## Finding the strain along [001] under uniaxial stress that gives Cu3N (ReO3 type) the wanted density

At what strain along [001] under uniaxial stress does the density of Cu3N (ReO3 type) come to 6.382 g/cm³ (within 0.004 g/cm³)? To find out, we ran PBEsol calculations in VASP. Only a fixed set of settings is available for runs, namely -1, -0.5, 0, +0.5 and +1 %.

At 0 %, the first calculation gives 6.344 g/cm³. Given that stretching a crystal usually lowers its density, and with the last value too low, the search moves on to -0.5 %. That run gives 6.363 g/cm³. From a straight line through the last two points, the target should be at roughly -1.00 %. At -1 %, the nearest setting, we get 6.383 g/cm³. That lands within the tolerance, so we are done after three runs.

The table below collects every run from this page, in the order they were made.

```
strain (%),density (g/cm³)
0,6.344
-0.5,6.363
-1,6.383
```